At what biaxial strain in the (010) plane does the volume per atom of Zn6WMoN8 (Pm) come to 12.751 Å³ (within 0.020 Å³)? To find out, we ran MACE-MPA-0 calculations in MACE. The available settings are 0, +0.5, +1 and +1.5 %, and no others can be run.

Starting at +0.5 %, we get 12.630 Å³. The value so far is too low. Since stretching a crystal usually gives it more volume, the next setting to try is +1 %, and it gives 12.705 Å³. A linear estimate from the last two runs gives about +1.31 %. The nearest setting we can use is +1.5 %, and it gives 12.781 Å³. Neither +1 % nor +1.5 % gets within the tolerance, even though the target of 12.751 Å³ lies between their results and no other setting sits between them. +1.5 % comes closest with 12.781 Å³. Drawing a straight line between the two results gives about +1.30 % for the target.